At which thickness of a hydrogen-capped film with (110) faces does the ionisation energy of SiC (zinc blende) come to 5.27 eV, within 0.01 eV? To answer this, r2SCAN calculations are run in VASP 6.6.1 at several settings. The set of settings for which runs can be carried out is fixed to 4.6, 6.2, 7.7 and 9.2 Å.

The search starts at 7.7 Å, where the result is 5.30 eV.

The value is too high. Since one run alone does not tell which direction lowers it, a second run follows at 4.6 Å, giving 5.43 eV.

That step was in the wrong direction, so the next run is placed on the opposite side, at 9.2 Å. It gives 5.27 eV.

This meets the target: at 9.2 Å, the result is 5.27 eV. In total, three runs were needed.